Which share of Al replaced by Ga gives AlAs (zinc blende) the band gap we want

I ran PBE in GPAW 26.7.0 to find the share of Al replaced by Ga at which AlAs (zinc blende) reaches a band gap of 0.5 eV. The tolerance was 0.1 eV. The runs are limited to 0, 25, 50 and 75 %.

I started at 50 %. That gives 0.9 eV. That is too high. One run doesn't show which way to go, so I made a second one at 0 %. It gives 1.5 eV. The linear estimate from the last two runs is about 83 %. I used 75 %, the closest setting, and got 0.5 eV. This is close enough to 0.5 eV. The search ends after three runs.